The question here is which pressure gives Fe3Si (Fm-3m) a net spin moment per atom of 1.19 μB, within 0.01 μB. I calculated it with PBE in GPAW. I have 0, 5, 10 and 20 GPa to choose from when setting up runs, and nothing in between.

I began with 0 GPa and got 1.26 μB. The next run uses 5 GPa and gives 1.23 μB. I chose it because the first run, made at the extreme setting, gave a result that was too high, so only settings on one side were left. From a linear estimate over the last two runs, the target should be near 11.7 GPa. The nearest setting I can use is 10 GPa: 1.20 μB. This meets the target of 1.19 μB within the tolerance, and I stopped after three runs.